Which of the 11 crystals of space group Cmmm has a minimum direct gap of 1.404 eV, within 0.200 eV, is found by calculating candidates in turn with PBEsol in the unnamed code.

Earlier calculations give the formation energy for each candidate, as listed below.

```
candidate,formation energy (eV/atom)
LaSc2F9,-3.936
La4TeSO4,-3.072
Ba2CaSn3O9,-2.254
BaZn3O4,-1.544
YSc2F9,-3.999
Hf3GeO8,-3.016
GeSnO4,-1.697
Zr3GeO8,-2.966
W2MoO9,-2.085
SiGeO4,-2.243
SiGeSn2O8,-1.913
```

For crystals of space group Cmmm, earlier results indicate that the minimum direct gap is mostly smaller where the formation energy is higher. The choice of candidates follows this trend.

We start with La4TeSO4. The result is 2.392 eV. Too high, so a higher formation energy is chosen: Zr3GeO8, at -2.966 eV/atom. Result: 2.312 eV. To lower the result, Ba2CaSn3O9 is taken next, with a higher formation energy of -2.254 eV/atom. It gives 1.371 eV. The tolerance is met, and the search ends with this crystal.